Target minimum direct gap: a search among crystals that contain aluminium

We are looking among 11 crystals that contain aluminium for one with a minimum direct gap of 3.422 eV, give or take 0.100 eV. Candidates are calculated one by one with PBE+D3 in SIESTA.

We already have the volume per atom of every candidate from earlier calculations. The table sums it up.

```
candidate           volume per atom (Å³)
AlGa4Sb5 (I-4)                      29.8
AlAs (zinc blende)                  23.5
AlSb (zinc blende)                  29.9
AlGa4As5 (I-4)                      23.6
Ga3AlN4 (Pm)                        11.4
AlN (zinc blende)                   10.6
Al3InAs2P2 (R3m)                    23.5
Al2SeS (P-6m2)                      23.8
InAlN2 (R3m)                        13.2
Al8Te3Se3S2 (Pm)                    27.2
InAlSb2 (R3m)                       32.7
```

Within crystals that contain aluminium, the minimum direct gap is mostly smaller when the volume per atom is larger, based on earlier results. We lean on that here.

We start with AlGa4As5. Its minimum direct gap is 0.661 eV. Below target, so on to AlN, where the volume per atom is smaller (10.6 Å³). It gives 4.291 eV. From the last two runs, a linear estimate suggests a volume per atom near 13.7 Å³. InAlN2 is closest among the rest at 13.2 Å³, and it comes out at 0.859 eV. A linear estimate from the last two points lands at about 11.3 Å³ for volume per atom. The closest remaining candidate is Ga3AlN4 (11.4 Å³), which gives 2.335 eV. Summary of where the search ended: after four runs, the results and the guiding rule point to a volume per atom between 10.6 Å³ and 11.4 Å³. None of the candidates we have not yet tried sits in that window. For reference, the nearest value we found was 4.291 eV, for AlN.